Biaxial strain in the (0001) plane required for a target minimum direct gap in Al5GaN6 (P31m)

The task is to find the biaxial strain in the (0001) plane at which the minimum direct gap of Al5GaN6 (P31m) reaches 3.390 eV, within 0.020 eV. This is determined by calculations with PBEsol in Quantum ESPRESSO. Settings other than -0.8, 0, +0.8 and +1.6 % cannot be run.

Run 1 at −0.8 % gives 3.862 eV. Starting from an end setting gave a result that is too high. The search therefore proceeds in the one direction left open, to 0 %, where the result is 3.709 eV. A linear estimate from the last two points puts the target near +1.67 %. The run at +1.6 %, the closest available setting, gives 3.402 eV. The target is reached at +1.6 % (3.402 eV), after three runs.